Goal: a band gap of 1.607 eV for Al2GaP3 (Cm), within 0.010 eV, by adjusting the strain along [001] under uniaxial stress. All runs use PBE in SIESTA 5.4.2. The available settings are 0, +1.5, +3 and +4.5 %. I cannot run the calculation at any other value.

The first run, at +4.5 %, gives 1.442 eV. Run one was made at the extreme setting and fell short of the target. With the remaining settings all on one side, +3 % came next. Its result was 1.524 eV. From the last two runs, a linear estimate gives roughly +1.5 %. I use +1.5 %, as close as the settings allow, and get 1.604 eV. This result is close enough to the target of 1.607 eV, and I end the search after three runs.

All runs described so far are summarized below, listed in the order they were made.

| strain (%) | band gap (eV) |
|---|---|
| 4.5 | 1.442 |
| 3 | 1.524 |
| 1.5 | 1.604 |